Screening crystals that contain fluorine for a target minimum direct gap

For 13 crystals that contain fluorine, the aim is to find one with a minimum direct gap of 6.7 eV (tolerance 0.2 eV). The minimum direct gap was obtained one candidate at a time, using LDA in GPAW 26.7.0.

From earlier calculations, formation energy is available for every candidate and is given in the table below.

```json
[
  {"candidate": "SrZnAsF (P4/nmm)", "formation energy (eV/atom)": -2.0055},
  {"candidate": "BaCuTeF (P4/nmm)", "formation energy (eV/atom)": -2.0162},
  {"candidate": "ZnCdF4 (Cmmm)", "formation energy (eV/atom)": -2.3767},
  {"candidate": "K2WSnF12 (Cmmm)", "formation energy (eV/atom)": -2.8890},
  {"candidate": "CsTlF3 (Fm-3m)", "formation energy (eV/atom)": -2.3953},
  {"candidate": "BiTeF (P6_3mc)", "formation energy (eV/atom)": -1.1699},
  {"candidate": "MgZnF4 (Cmmm)", "formation energy (eV/atom)": -3.1332},
  {"candidate": "SrAgTeF (P4/nmm)", "formation energy (eV/atom)": -2.0410},
  {"candidate": "NaYF4 (R-3m)", "formation energy (eV/atom)": -3.8912},
  {"candidate": "NaTlF4 (R-3m)", "formation energy (eV/atom)": -2.3558},
  {"candidate": "LiF (rock salt)", "formation energy (eV/atom)": -3.1305},
  {"candidate": "CaLiF3 (cubic perovskite)", "formation energy (eV/atom)": -3.5999},
  {"candidate": "Y2BrNF2 (P-6m2)", "formation energy (eV/atom)": -3.0251}
]
```

The choice was guided by a trend seen in earlier results for crystals that contain fluorine: a higher formation energy mostly comes with a smaller minimum direct gap.

1. Starting with CsTlF3, a value of 2.2 eV is found.
2. To bring the result up, CaLiF3 was tried, having a lower formation energy of -3.5999 eV/atom. It gives 6.7 eV.

The search therefore stops here, since this is the crystal that was sought.